### Screening of crystals of space group Fm-3m that contain oxygen for a target band gap

This section searches 11 crystals of space group Fm-3m that contain oxygen for a band gap of 3.9 eV, within 0.2 eV. Calculations are done individually with SIESTA, using LDA. Structures were taken from a prior relaxation with r2SCAN.

For all candidates the mean atomic mass is available in advance:

| candidate | mean atomic mass (u) |
|---|---|
| Ba2ScBiO6 | 62.46 |
| K2TaNbO6 | 44.80 |
| CaSn2PbO6 | 58.07 |
| Ba2ScTaO6 | 59.66 |
| Sr2ZrPbO6 | 56.97 |
| Sr2ZrSnO6 | 48.12 |
| Sr2CrGeO6 | 39.59 |
| Ba2TaInO6 | 66.64 |
| Ba2ZrHfO6 | 64.04 |
| Sr2HfCrO6 | 50.17 |
| Ba2YTaO6 | 64.05 |

Earlier results for crystals of space group Fm-3m that contain oxygen show that those with a higher mean atomic mass mostly have a larger band gap. This guides the choice of candidates. Starting with K2TaNbO6, the result is 1.6 eV. The result falls short of the target. The next candidate has a higher mean atomic mass: CaSn2PbO6 (58.07 u), which gives 1.1 eV. The result for CaSn2PbO6 does not follow the trend in mean atomic mass. The search is continued with this in mind. Since the value is below the target, Ba2TaInO6 is chosen next for its higher mean atomic mass of 66.64 u. It yields 4.0 eV. The crystal therefore matches the target, and no further candidates are needed.